Here 12 crystals of four elements are screened for a volume per atom of 11.97 Å³, with a tolerance of 0.60 Å³, by calculating one candidate after the other with vdW-DF-cx in SIESTA 5.4.2. The mean atomic mass, known beforehand for all candidates, is given in the table below.

\begin{tabular}{lr}
\hline
candidate & mean atomic mass (u) \\
\hline
In6Sb3PN2 (Cm) & 92.77 \\
TiSiSnC (Pmm2) & 51.67 \\
KLiNb2O6 (R3) & 32.78 \\
ZrPd4Te5Se5 (P3m1) & 103.32 \\
In2CdSiAs4 (I-42m) & 83.73 \\
TiMnIr2Br12 (C2) & 90.38 \\
ZnCd2SeS2 (Imm2) & 72.22 \\
Cu2ZnSnS4 (I-4) & 54.93 \\
MnFeCoPd (Pmmm) & 69.03 \\
AlGa2SbAs2 (Cm) & 73.01 \\
Al3NiIrRu (P3m1) & 72.15 \\
WMoN2F2 (P-6m2) & 57.63 \\
\hline
\end{tabular}

In earlier results for crystals of four elements, those with a higher mean atomic mass have mostly had a larger volume per atom as well, and this guides the choice here.

First up is Al3NiIrRu, with a result of 12.99 Å³. The result is too high, so a crystal whose mean atomic mass is lower comes next. That is MnFeCoPd (69.03 u), which gives 12.84 Å³. That is too high, so the next candidate should have a mean atomic mass that is lower: WMoN2F2, with 57.63 u. It gives 11.89 Å³. This is the crystal we were looking for, so the search stops here.